The target is a minimum optical phonon frequency of 55 cm⁻¹, within 3 cm⁻¹. There are 12 crystals of three elements to choose from. Candidates are calculated one by one, using PBE in VASP. The volume per atom of every candidate is known from earlier calculations. Here they are.

```
candidate          volume per atom (Å³)
LiMgP (Pnma)                       15.9
YGaN2 (Pmc2_1)                     14.7
ZnSnP2 (P-4m2)                     23.2
RbTaO3 (Amm2)                      13.7
Zr3HfO8 (P2)                       12.7
Zn2TeSe (P-4m2)                    26.5
MgMnSe2 (P-3m1)                    20.7
CuAg3O2 (R-3m)                     17.2
Zr2SiGe (Pmmm)                     18.9
ZrSnO4 (I4_1/amd)                  13.5
TiPbSb2 (R3m)                      36.6
GaIn5As6 (Cm)                      28.6
```

Earlier results for crystals of three elements show a trend. Those with a larger volume per atom mostly have a lower minimum optical phonon frequency. This guides the choice. First comes YGaN2. Its result is 87 cm⁻¹. This lies above the target. A larger volume per atom should help. MgMnSe2 is taken next, with a volume per atom of 20.7 Å³. The result is 93 cm⁻¹. Against the rule of thumb, MgMnSe2 moved the result away from the target. The volume per atom is not the only factor. The search continues. Since the result is too high, a larger volume per atom is required. The candidate GaIn5As6 (28.6 Å³) gives 44 cm⁻¹. A linear estimate from the last two results gives a volume per atom of about 26.8 Å³. Zn2TeSe is nearest among those left. Its volume per atom is 26.5 Å³, and it gives 54 cm⁻¹. This is the crystal we were looking for.